## Matching a wanted mean nearest-neighbour distance within a set of crystals that contain nitrogen

The task is to find, among 10 crystals that contain nitrogen, one whose mean nearest-neighbour distance is 2.24 Å, within 0.01 Å. Candidates are calculated one after another with SevenNet-l3i5 in SevenNet 0.13.0. Here are the candidates with their known mean atomic masses:

```
candidate,structure,mean atomic mass (u)
Ga3AlN4,C2/m,37
La2BiN,P4/nmm,125
HfNb3N4,Pm-3m,64
HfNbN2,P4/mmm,75
Hf4Ti2C3N3,Pm,74
Sc2GaN3,I4/mmm,34
ZrMo3CN3,P3m1,54
Nb3N5,Cmcm,44
Zr3Ge3N8,C2,43
Ge2N2O,Cmc2_1,38
```

For crystals that contain nitrogen, earlier results show that the mean nearest-neighbour distance is mostly larger where the mean atomic mass is higher. We let this guide the search.

The calculation for ZrMo3CN3, our first candidate, gives a mean nearest-neighbour distance of 2.19 Å. The result is below the target, which points to a crystal with a higher mean atomic mass. For HfNb3N4, with a mean atomic mass of 64 u, the value obtained is 2.24 Å. This crystal meets the target, and the search ends after two runs.